# Finding the biaxial strain in the (0001) plane that gives MoS2 (P6_3/mmc) its target band gap

This memo tracks a search: for MoS2 (P6_3/mmc), what biaxial strain in the (0001) plane brings the band gap to 1.93 eV within 0.01 eV? Each run uses PBE0 in Quantum ESPRESSO. Structural relaxation was done separately and earlier, with PBE+D3(BJ). Keep in mind that the calculations can only be done at 0, +1.2, +2.4 and +3.6 %.

Starting point: +3.6 %, which gives 1.49 eV. The starting run used an end-of-range setting, and the result undershot. Only one side is left to try, so +1.2 % comes next, with a result of 1.93 eV. The search ends here, since this is within the tolerance. Total: two runs.